The aim is to find, among 8 crystals of three elements, a crystal with a refractive index at 193 nm of 2.143, accepted within 0.030. Each candidate is calculated separately with WC, using Elk. The crystal structures used here were relaxed beforehand with HSE06.

The table below lists the band gap of each candidate, taken from earlier calculations.

```
candidate                  band gap (eV)
CaHF (P-43m)                         3.6
CaHF (P4_222)                        3.2
MgSiAs2 (I-42d)                      1.1
CaHF (half-Heusler)                  4.5
LaAlO3 (cubic perovskite)            3.5
Mg2ZnAs2 (P3m1)                      0.5
Mg3ZnS4 (P-43m)                      2.8
CaHF (P4/nmm)                        2.5
```

For crystals of three elements, earlier results indicate that the refractive index at 193 nm is mostly higher where the band gap is larger. The search uses this to decide which candidate to try. For the first candidate, CaHF (P-43m), the calculation gives 1.644. Since the value is too low, a candidate with a larger band gap is chosen next. This is CaHF (half-Heusler), whose band gap is 4.5 eV, and its result is 2.138. The search is complete after two runs, because this crystal matches the target within the tolerance.